Screening crystals that contain tantalum for a set value of maximum zone-centre phonon frequency without LO shift

We look for a crystal among 9 crystals that contain tantalum with a maximum zone-centre phonon frequency without LO shift of 333.5 cm⁻¹, to within 20.0 cm⁻¹. Each run covers one candidate, with MACE-MPA-0 in MACE. For each candidate, the volume per atom from earlier calculations is listed below.

| candidate | volume per atom (Å³) |
|---|---|
| TaW2CN2 (Amm2) | 10.3 |
| TiTa4NbC2N4 (P3m1) | 10.9 |
| TaCrH (Amm2) | 10.6 |
| TiTaPb2O6 (Fm-3m) | 13.3 |
| TiTaAl9W (Fmm2) | 15.0 |
| HfTi2TaO8 (Imm2) | 11.6 |
| TaNb4N5 (Amm2) | 10.9 |
| TaP (I4_1md) | 15.5 |
| TaVW2 (P4/mmm) | 16.0 |

In earlier results for crystals that contain tantalum, the maximum zone-centre phonon frequency without LO shift is mostly lower where the volume per atom is larger. This is used to pick candidates. TaW2CN2 comes first and gives 535.8 cm⁻¹. Above target. The next candidate, HfTi2TaO8, has a larger volume per atom of 11.6 Å³ and gives 727.6 cm⁻¹. HfTi2TaO8 breaks the rule of thumb, moving the result away from the target. So volume per atom is not all that counts, and the search goes on. Since the value is too high, we pick TiTaAl9W, whose volume per atom is larger at 15.0 Å³. The result is 376.9 cm⁻¹. A straight line through the last two results puts the target at a volume per atom of about 15.4 Å³. Of the remaining candidates, TaP comes nearest (15.5 Å³) and gives 335.2 cm⁻¹. This is the crystal that was looked for, and the search ends.